The target is a density of 8.175 g/cm³ within 0.600 g/cm³. Candidates are 13 crystals of space group I4/mcm, calculated successively with PET-OMAD-S in UPET.

Each candidate's mean atomic mass is available beforehand:

```
candidate  mean atomic mass (u)
ZnPbSe2                     108
NbV4Si3                      48
AlPt3                       153
TiZnO3                       32
Zr2Ga                        84
CuIr2                       149
CaBe2N2                      17
SrB2C2                       27
SrHfO3                       63
Hf2Ir                       183
HfV4Si3                      58
K3ZnH5                       21
Hf2Rh                       153
```

Earlier results show that crystals of space group I4/mcm with a higher mean atomic mass mostly have a higher density. The selection follows this trend.

The first candidate, NbV4Si3, gives 5.899 g/cm³. Since the value lies below the target, we turn to SrHfO3, whose mean atomic mass is higher at 63 u. It gives 7.769 g/cm³. With this result, the crystal matching 8.175 g/cm³ is found.